In this exercise I search 14 films with (001) faces that contain oxygen for a minimum direct gap of 1.52 eV, within 0.20 eV, calculating one candidate at a time with r2SCAN in VASP. Here is the mean nearest-neighbour distance of each candidate, as known from previous calculations.

```
candidate	crystal structure	film	mean nearest-neighbour distance (Å)
LaNbO4(001)	I4_1/a	11.7 Å	1.96
Y2HfO5(001)	Cmcm	10.8 Å	2.09
CdO(001)	rock salt	9.4 Å	2.36
SrWO4(001)	I4_1/a	11.8 Å	1.92
BaWO4(001)	I4_1/a	12.5 Å	1.95
Hf2N2O(001)	C2/c	4.8 Å	1.98
Li2SO4(001)	P2_1/c	7.9 Å	1.59
ScNbO4(001)	P2/c	5.1 Å	1.89
CsClO4(001)	F-43m	16.2 Å	1.76
TaNO(001)	C2/m	19.2 Å	1.94
BaCeO3(001)	Pnma	12.4 Å	2.29
Ag4WO4(001)	I4/mmm	4.8 Å	2.11
ZrTiO4(001)	P2_1	10.3 Å	1.97
HfTiO4(001)	C2/m	19.6 Å	1.90
```

Among films with (001) faces that contain oxygen, earlier results show that a larger mean nearest-neighbour distance mostly comes with a smaller minimum direct gap. So I use the mean nearest-neighbour distance to decide which candidate to try. I begin the search with BaCeO3(001) and obtain 2.30 eV. Too high. The next candidate should have a larger mean nearest-neighbour distance, so I pick CdO(001) (2.36 Å), which gives 1.55 eV. It matches the target of 1.52 eV within the tolerance, so this is the crystal I was looking for.